**Target effective electron mass within a group of crystals that contain cadmium**

Among 14 crystals that contain cadmium, which one has an effective electron mass of 0.270 mₑ, within 0.020 mₑ? mBJ calculations in VASP 6.6.1 are run for one candidate at a time. The crystal structures come from an earlier relaxation with r2SCAN.

Known minimum direct gap, taken from earlier calculations, per candidate:

| candidate | minimum direct gap (eV) |
|---|---|
| MgCdGePbO6 (R3) | 1.7 |
| Mg4Cd3O7 (Imm2) | 3.0 |
| ZnCd4Se5 (I-4m2) | 2.0 |
| Mg4ZnCdO6 (P-3m1) | 3.7 |
| CdPbTe2 (P3m1) | 2.0 |
| MgZnCd2S4 (P3m1) | 3.0 |
| Cd2TeSe (P-4m2) | 1.6 |
| Li2CdSnS4 (Pmn2_1) | 3.2 |
| MgCdWGeO6 (R3) | 2.2 |
| BeCdSeS (Pmm2) | 2.7 |
| Cd5TeSe4 (I-4m2) | 1.7 |
| MgCd2Se3 (Cmc2_1) | 2.5 |
| MgZn4CdO6 (P2/m) | 2.8 |
| Cd4Te2SeS (P3m1) | 1.3 |

In earlier data on crystals that contain cadmium, candidates whose minimum direct gap is larger mostly also have an effective electron mass that is larger. The next pick relies on this. The first candidate is Mg4ZnCdO6. Its effective electron mass is 0.649 mₑ. That is too high. So the next candidate has a smaller minimum direct gap: Mg4Cd3O7, with 3.0 eV. It gives 0.404 mₑ. The result is above the target. MgZn4CdO6 has a smaller minimum direct gap (2.8 eV) and is tried next. It gives 0.308 mₑ. A straight line through the last two points meets the target near a minimum direct gap of 2.7 eV. Among those left, BeCdSeS is nearest with 2.7 eV. Its result is 0.270 mₑ. This is the crystal searched for. The search ends.